This entry records a search for the pressure at which Bi2AsSeCl (I-4m2) attains a lattice parameter a of 4.55 Å to within 0.01 Å, using PET-OMat-S in UPET 0.3.1. Calculations for this entry are available only at 0, 0.5, 1 and 2 GPa.

The first run, at 0 GPa, gives 4.62 Å. The value so far is too high, and since pressure usually shortens the lattice parameters, the next setting to try is 0.5 GPa, which gives 4.60 Å. By a linear estimate from the last two runs, the target should lie near 1.75 GPa. Using the closest available setting, 2 GPa, gives 4.55 Å. The result lies within the allowed deviation from the target, so the search ends after three runs.